Sought is the crystal among 13 crystals of space group Amm2 with an effective electron mass of 0.51 mₑ, within 0.02 mₑ. The effective electron mass is calculated one candidate at a time with LDA in GPAW. Relaxation of the crystal structures had been carried out with PBE in advance.

For each candidate, the band gap from previous calculations is shown in the table below.

| candidate | band gap (eV) |
|---|---|
| TaPb2BiO6 | 1.7 |
| Li8TiGeO8 | 4.3 |
| Sc2Ga3InN6 | 0.5 |
| ZrHf2SnO8 | 2.8 |
| Li8GePbO8 | 1.8 |
| MgZn2CdO4 | 0.6 |
| GeSnO3 | 0.9 |
| BaSrZr2O6 | 3.1 |
| Cs2Sn2Br3Cl3 | 1.0 |
| TaSbO5 | 0.9 |
| Sc3BiSe2O4 | 0.8 |
| Cs2Pb2Br3Cl3 | 1.8 |
| ScBi3Se2O4 | 1.1 |

In choosing among the candidates, use is made of the observation that, for crystals of space group Amm2, a larger band gap mostly goes with a larger effective electron mass.

First, Cs2Sn2Br3Cl3 is calculated. Its effective electron mass is 0.19 mₑ.

The result is too low. BaSrZr2O6, whose band gap is larger at 3.1 eV, follows and gives 0.52 mₑ.

This matches 0.51 mₑ within the tolerance, so the search is concluded with this crystal.